We look for the pressure that gives NbMnP2 (P-3m1) a Fermi velocity of 3.759 ×10⁵ m/s, within 0.005 ×10⁵ m/s. Each run is an rSCAN calculation in VASP. These calculations start from structures that were already relaxed with PBE. Runs were possible at a fixed set of settings only. These were 0, 1.5, 3 and 4.5 GPa.

A first calculation at 3 GPa gives 3.729 ×10⁵ m/s. This falls short of the target. A single run cannot show the trend, so we test 1.5 GPa. It gives 3.700 ×10⁵ m/s.

Draw a straight line through the last two points. It reaches the target near 4.6 GPa. At 4.5 GPa, the nearest option, the result is 3.758 ×10⁵ m/s. That meets the target of 3.759 ×10⁵ m/s, so the search is over.